My goal was a volume per atom of 13.052 Å³ for BiAsO4 (I4_1/a), within 0.020 Å³, by adjusting the biaxial strain in the (001) plane. I did the calculations in VASP at the PBE level. Of all the settings, only -2, -1, 0, +1 and +2 % are open to me for runs.

The first calculation was at +1 %. It came out at 13.284 Å³. The value so far was too high. Since stretching a crystal usually gives it more volume, I knew which side to go to, and the next run at -1 % gave 13.042 Å³. That falls within the tolerance, so I did not need further runs. It took two runs in all.